A target isotopically pure lattice thermal conductivity at 300 K among crystals that contain zinc

There are 12 crystals that contain zinc to choose from. We want an isotopically pure lattice thermal conductivity at 300 K of 4.3 W/(m K), with a tolerance of 0.9 W/(m K). UPET computes one candidate at a time with PET-OMAD-S. The transverse speed of sound of every candidate is known from earlier calculations. It is shown below.

```
candidate           transverse speed of sound (km/s)
ZnBeSe2 (P-4m2)                                  2.8
ZnHg3Te4 (P-43m)                                 1.4
Ca2ZnN2 (I4/mmm)                                 3.4
Zn2GaIn3O8 (R-3m)                                3.1
Zn3HgTe4 (P-43m)                                 1.8
ZnBe3Se4 (P-43m)                                 3.1
Mg3ZnSi2O8 (R-3m)                                4.9
Mg2Zn2CdS5 (I-4m2)                               2.5
Mg3ZnSn2O8 (R-3m)                                3.9
Mg3ZnGe2O8 (R-3m)                                4.4
CaZn2As2 (P-3m1)                                 2.6
ZnCdSe2 (P3m1)                                   1.9
```

Earlier results for crystals that contain zinc show a pattern. Those with a higher transverse speed of sound mostly have a higher isotopically pure lattice thermal conductivity at 300 K. This guides the choice. Mg3ZnSn2O8 is calculated first. Its isotopically pure lattice thermal conductivity at 300 K is 16.8 W/(m K). Too high. The next candidate needs a lower transverse speed of sound. We take CaZn2As2, at 2.6 km/s. The result is 4.1 W/(m K). The result meets 4.3 W/(m K). So this crystal is the answer.